Among 10 crystals of space group P3m1, one with a minimum direct gap of 1.41 eV, to within 0.09 eV, is sought. Each candidate is calculated in turn with PBE in FLEUR MaX-R8.1. Known values of the mean atomic mass for all candidates are given below.

| candidate | mean atomic mass (u) |
|---|---|
| Al2GaP3 | 36 |
| AlGa5As5P | 65 |
| CuBiO2 | 76 |
| Zn2TeS | 73 |
| MgCd3S4 | 61 |
| Si7SnC8 | 26 |
| ZnBeTeSe | 70 |
| Ga3AlN4 | 37 |
| Si5GeC6 | 24 |
| HfCdSb2 | 134 |

Among crystals of space group P3m1, a higher mean atomic mass has mostly gone with a smaller minimum direct gap in earlier results. The search uses this to pick the next candidate.

First, Si7SnC8 is calculated: 2.43 eV. The target lies below this value, so MgCd3S4, at a higher mean atomic mass of 61 u, is calculated next: 1.44 eV. This crystal meets the target of 1.41 eV, so the search stops here.